# Identifying, among crystals of space group Pm, a crystal of given mean nearest-neighbour distance

Which of 15 crystals of space group Pm has a mean nearest-neighbour distance of 2.56 Å, within 0.03 Å, is determined by calculating the mean nearest-neighbour distance of one candidate at a time with PBEsol in VASP.

For each candidate, the mean atomic mass is known in advance. The values are as follows.

\begin{tabular}{lr}
\hline
candidate & mean atomic mass (u) \\
\hline
SiGe4Sn2Pb & 95.40 \\
Y2GaAsN4 & 47.31 \\
Ti3CoSi4 & 39.36 \\
Al3BAs2P2 & 37.94 \\
NiPdPt2Ge4 & 105.72 \\
GaInSb2N4 & 60.51 \\
AlGa3O6 & 33.21 \\
YSc4AlIn2N8 & 39.84 \\
SiGe2SnO8 & 35.00 \\
TaNbW2C2N2 & 86.70 \\
Ga5In3P8 & 58.80 \\
ZnAl2GeN4 & 31.00 \\
Zr2CN & 52.12 \\
AlGaIn2As2N2 & 63.03 \\
Al2RhRu & 64.49 \\
\hline
\end{tabular}

Earlier results for crystals of space group Pm show that those with a higher mean atomic mass mostly have a larger mean nearest-neighbour distance. This guides the choice of candidates.

For the first candidate, ZnAl2GeN4, the mean nearest-neighbour distance comes out as 1.87 Å.

As the result lies below the target, SiGe4Sn2Pb is chosen next for its higher mean atomic mass of 95.40 u. It yields 2.54 Å.

The result agrees with the target of 2.56 Å within the tolerance, and this crystal is therefore the one that was sought.